**A target ionisation energy among films with (11-20) faces**

This search goes through 10 films with (11-20) faces one at a time, calculating the ionisation energy with r2SCAN in the unnamed code, until one reaches 5.238 eV within 0.070 eV.

The band gap of each candidate is already known from earlier calculations:

| candidate | crystal structure | film | band gap (eV) |
|---|---|---|---|
| CsIBr2(11-20) | R-3m | 12.8 Å | 2.14 |
| BaNiF6(11-20) | R-3m | 7.3 Å | 2.18 |
| GaInAs2(11-20) | P3m1 | 10.4 Å | 1.28 |
| MgCdTe2(11-20) | P3m1 | 11.4 Å | 2.40 |
| Ga2In2SbAsN2(11-20) | – | 7 Å, Sb at the surface | 0.25 |
| Al2SbP(11-20) | P3m1 | 14.3 Å | 1.00 |
| MgZn4S5(11-20) | R3m | 5.8 Å | 3.24 |
| AlInCu2O4(11-20) | P-3m1 | 6.2 Å | 0.72 |
| Zn2BeSe2S(11-20) | P3m1 | 5.7 Å | 2.56 |
| NaCrS2(11-20) | R-3m | 5.3 Å | 0.17 |

The choice is guided by earlier results for films with (11-20) faces: in these, a larger band gap usually comes with a higher ionisation energy.

1. We began with CsIBr2(11-20), which gives 6.132 eV.
2. Too high. A smaller band gap should help, so GaInAs2(11-20) (1.28 eV) comes next, giving 5.253 eV.

This crystal matches the target of 5.238 eV, and the search stops.